A worked search: matching a target effective hole mass among single layers

Our question: among 14 single layers, which one has an effective hole mass of 0.311 mₑ, to within 0.050 mₑ? Each candidate is calculated separately with PBEsol in GPAW 26.7.0.

Earlier calculations give the minimum direct gap for every candidate, as shown in the following table.

| candidate | minimum direct gap (eV) |
|---|---|
| SnSe2 | 1.1 |
| GeO | 2.1 |
| Ge5SnSe3O3 | 1.7 |
| InBr3 | 3.1 |
| PbS | 1.5 |
| YTa2BiS4O4 | 1.7 |
| AlGaAu2Te2Se2 | 0.6 |
| YCl3 | 5.0 |
| In4TeSeS2 | 1.2 |
| AlGaIn2Te2Se2 | 1.2 |
| HgPSe2S | 1.5 |
| RbNbCl6 | 2.1 |
| Mo3TeSe5 | 1.5 |
| ZrTiSn2Se8 | 0.5 |

When we look at earlier results for single layers, a larger minimum direct gap tends to go with a larger effective hole mass. That gives us a sensible way to choose.

We start with Mo3TeSe5. The calculation gives 0.685 mₑ. To bring the value down toward the target, we try AlGaAu2Te2Se2, with a smaller minimum direct gap of 0.6 eV. The result is 0.318 mₑ. This is within the tolerance of the target, so this crystal is the one we were looking for.